## Search among crystals of space group R3m for a given elastic constant C33

This search looks for an elastic constant C33 of 112 GPa, within 10 GPa, among 16 crystals of space group R3m. Each candidate is calculated in turn, using SevenNet-l3i5+D3(BJ) in SevenNet.

Earlier calculations provide the volume per atom for all candidates, as listed here.

\begin{tabular}{lr}
\hline
candidate & volume per atom (Å³) \\
\hline
Ga3In2As4N & 22.47 \\
Al3In2P5 & 22.10 \\
ZnGaTlO4 & 12.57 \\
MgZn3HgS5 & 21.26 \\
Mg2PCl & 23.88 \\
GaInSe2 & 26.91 \\
BiSbSe3 & 27.01 \\
Al4In4Sb4AsP3 & 27.84 \\
Cs2SI3Br3 & 38.45 \\
ZnInTlO4 & 13.95 \\
CdHgTeSe & 32.02 \\
HfSiC2 & 13.05 \\
Ti2Si3C5 & 11.18 \\
ZnAlTlO4 & 12.03 \\
Mg2PBr & 25.98 \\
ZnSnO3 & 12.10 \\
\hline
\end{tabular}

For crystals of space group R3m, earlier results link the two properties. Those with a larger volume per atom mostly have a lower elastic constant C33. The next candidate is chosen on this basis.

The search begins with ZnSnO3, which gives 155 GPa. This is too high. So a crystal with a larger volume per atom is next: ZnInTlO4, with 13.95 Å³. It gives 172 GPa. Against the rule of thumb, ZnInTlO4 moved away from the target. Other factors than volume per atom matter too. We go on. Because the result is too high, we choose MgZn3HgS5, whose volume per atom of 21.26 Å³ is larger. Its result is 117 GPa. This is the one that was looked for. The search stops after three runs.